Calculations (Stillinger-Weber, LAMMPS) are used to find at which share of Cd replaced by Zn the mean nearest-neighbour distance of Cd4TeSe2S (Pmm2) equals 2.529 Å, to within 0.008 Å. No settings other than 0, 25, 50, 75 and 100 % can be run.

The first run is made at 50 %. Result: 2.501 Å. Below target. To learn the direction, 75 % is tried next: 2.456 Å. The linear estimate is about 34 %. Nearest setting: 25 %. Result: 2.530 Å. The value is within the tolerance, and the search was stopped here, after three runs.